# Searching germanium-doped crystals for a crystal with the wanted maximum gap near the Fermi level

The task is to find, among 12 germanium-doped crystals, one whose maximum gap near the Fermi level is 0.48 eV, within 0.10 eV. I calculate candidates one by one with PBEsol in Quantum ESPRESSO. Earlier calculations give the distance to the site's neighbours for each candidate, listed below.

<table>
<tr><th>candidate</th><th>crystal structure</th><th>defect</th><th>mean distance to neighbours (Å)</th></tr>
<tr><td>SrZn2P2</td><td>P-3m1</td><td>Ge-doped, cell of 30 atoms</td><td>2.487</td></tr>
<tr><td>Si3N4</td><td>P31c</td><td>Ge-doped, cell of 28 atoms</td><td>2.168</td></tr>
<tr><td>Si4SnC5</td><td>P3m1</td><td>Ge-doped, cell of 30 atoms</td><td>1.996</td></tr>
<tr><td>Al5BN6</td><td>R3</td><td>Ge-doped, cell of 48 atoms</td><td>2.009</td></tr>
<tr><td>Al2GaAs2P</td><td>P3m1</td><td>Ge-doped, cell of 24 atoms</td><td>2.451</td></tr>
<tr><td>HfCdAs2O8</td><td>I-4m2</td><td>Ge-doped, cell of 36 atoms</td><td>1.762</td></tr>
<tr><td>AlBPN</td><td>P3m1</td><td>Ge-doped, cell of 36 atoms</td><td>1.945</td></tr>
<tr><td>LiHC2O2</td><td>P-1</td><td>Ge-doped, cell of 36 atoms</td><td>1.526</td></tr>
<tr><td>Li2SiO3</td><td>Cmc2_1</td><td>Ge-doped, cell of 36 atoms</td><td>1.767</td></tr>
<tr><td>VBS4</td><td>I-4</td><td>Ge-doped, cell of 30 atoms</td><td>2.248</td></tr>
<tr><td>GaAl3N4</td><td>P3m1</td><td>Ge-doped, cell of 32 atoms</td><td>1.948</td></tr>
<tr><td>YScAlN3</td><td>P3m1</td><td>Ge-doped, cell of 24 atoms</td><td>2.130</td></tr>
</table>

The choice follows a trend from earlier results for germanium-doped crystals: a larger distance to the site's neighbours mostly comes with a smaller maximum gap near the Fermi level.

First comes Ge-doped HfCdAs2O8. Its maximum gap near the Fermi level is 2.73 eV.

Too high, so I move to a larger distance to the site's neighbours. Ge-doped VBS4 has 2.248 Å and comes out at 0.63 eV.

The value is too high. Next is Ge-doped Al2GaAs2P, with a larger distance to the site's neighbours of 2.451 Å, and it gives 0.90 eV.

Ge-doped Al2GaAs2P breaks the rule of thumb and lands further from the target. The distance to the site's neighbours is only part of it. Since the result lies above the target, I pick Ge-doped SrZn2P2, whose distance to the site's neighbours is larger at 2.487 Å. It gives 0.48 eV.

It falls within the tolerance, so this crystal is the one, found after four runs.